Using PBEsol in GPAW, candidates from 10 crystals of three elements are calculated in turn to find a mean nearest-neighbour distance of 3.0732 Å, within 0.0500 Å. Known mean atomic mass of each candidate:

| candidate | mean atomic mass (u) |
|---|---|
| In2BiTe3 (P-3m1) | 136.90 |
| FeCo2Pt (P2/m) | 92.20 |
| Y3ZnAg2 (P-3m1) | 91.31 |
| CsTaCl3 (P6_3/mmc) | 84.04 |
| NiRuSi4 (P4/nmm) | 45.35 |
| SiGe2Sn (P3m1) | 73.01 |
| Ca2BrN (R-3m) | 43.52 |
| ScBO3 (R-3c) | 20.75 |
| Si5PbC6 (Cm) | 34.97 |
| TaFeO4 (C2/m) | 50.13 |

Among crystals of three elements, a higher mean atomic mass has mostly gone with a larger mean nearest-neighbour distance in earlier results, so that guides which candidate to try. FeCo2Pt is calculated first and gives 2.5636 Å. Since the value is too low, In2BiTe3 is tried next for its higher mean atomic mass of 136.90 u. It gives 3.1183 Å. This is the crystal sought, and the search ends.